This entry seeks the share of Ge replaced by C at which Ge5Sn3 (P-43m) has a volume per atom of 13.2 Å³. A deviation of 0.6 Å³ is accepted. The runs use MACE-MPA-0 in MACE 0.3.16. The permitted settings are 0, 20, 60, 80 and 100 %. Runs at other settings are not possible.

At 20 % the result is 24.2 Å³.

The result is too high. A second point is needed to find the direction. At 0 % the value is 27.4 Å³.

The last two runs define a straight line. It meets the target at about 89 %. At 80 %, the nearest setting, the value is 14.9 Å³.

A straight line through the two latest points reaches the target at roughly 91 %. The setting 100 % comes closest. The run there gives 13.3 Å³.

This lies within the tolerance, and the search ends.